Among 10 crystals of space group I4/mmm, we look for one with a density of 6.47 g/cm³, within 0.30 g/cm³. The density is calculated with r2SCAN+D3(BJ) using the unnamed plane-wave code, for one candidate after another. The table below gives the known mean atomic mass of each candidate.

| candidate | mean atomic mass (u) |
|---|---|
| SrCa2F6 | 31.3 |
| AgAu3 | 174.7 |
| Ta5Te2 | 165.7 |
| Cu2AgAu | 108.0 |
| WGe2 | 109.7 |
| Ba2GeO4 | 58.8 |
| Au5HCl4 | 112.8 |
| Ba2HfO4 | 73.9 |
| YSc2AlN4 | 32.7 |
| Na2La2Si3O10 | 33.4 |

Earlier results for crystals of space group I4/mmm show that those with a higher mean atomic mass mostly have a higher density, and this guides the choice of candidates.

1. We begin with Ba2HfO4. Its density comes out as 7.40 g/cm³.
2. Too high. Na2La2Si3O10, with a lower mean atomic mass of 33.4 u, comes next. It yields 5.22 g/cm³.
3. A straight line through the last two results puts the target at a mean atomic mass of about 56.6 u. Of the remaining candidates, Ba2GeO4 comes nearest, with 58.8 u, and gives 6.65 g/cm³.

Ba2GeO4 meets the target with 6.65 g/cm³. The search took three runs.